The question here is which pressure sets the minimum direct gap of CsHgF3 (cubic perovskite) to 3.222 eV, within 0.070 eV, and we answer it with PBEsol calculations in Quantum ESPRESSO. Calculations are possible at 0, 2.5, 5 and 10 GPa and at no intermediate or further settings.

We start at 0 GPa and obtain 2.590 eV.

A first result below the target at the outermost setting leaves only one direction open. The search therefore turns to 5 GPa and finds 3.017 eV.

The result approaches the target but does not reach it. A run further on, at 10 GPa, gives 3.352 eV.

Neither 5 GPa nor 10 GPa gives a result within the tolerance, although the target of 3.222 eV lies between them and no setting exists in between. The nearest result belongs to 10 GPa, with 3.352 eV, and a straight line through both results meets the target at approximately 8.1 GPa.